To find the biaxial strain in the (10-10) plane at which Al2PN (P3m1) has a maximum zone-centre phonon frequency without LO shift of 652.1 cm⁻¹, within 3.0 cm⁻¹, a series of PET-MAD-S 1.6 calculations was run in UPET 0.3.1. Runs can be performed at -1.2, 0, +1.2 and +2.4 %, and at no settings in between.

At −1.2 %, the first calculation gives a value of 687.5 cm⁻¹.

The opening run sat at one end of the available settings, and the value it produced was too high. The remaining candidates all lie on one side, so 0 % comes next. Its result is 670.0 cm⁻¹.

According to a straight line through the previous two runs, the target lies at about +1.2 %. At +1.2 %, the setting closest to this, the calculation gives 651.2 cm⁻¹.

The result lies within the tolerance, and the search is complete after three runs.